Calculations with r2SCAN, run in VASP, are used here to find the strain along [111] under uniaxial stress that brings the phonon-limited hole mobility at 300 K along the stress of CdS (zinc blende) to 71 cm²/(V s) within 3 cm²/(V s). The mobility also draws on other calculations: HSE06 bands from VASP, and GGA electron–phonon couplings from Quantum ESPRESSO. The calculations can only be run at a fixed set of settings: -1.5, -0.75, 0, +0.75 and +1.5 %.

At +0.75 %, the starting point, the result is 21 cm²/(V s). Too low, then. To learn which way the value moves, a second calculation at 0 % follows, and it yields 30 cm²/(V s). Closer, but not close enough. Pushing on to -0.75 % gives 51 cm²/(V s). Going by a straight line through the last two runs, the target should be near -1.46 %. The nearest setting, -1.5 %, produces 71 cm²/(V s). With that, the target of 71 cm²/(V s) is met within the tolerance after four runs.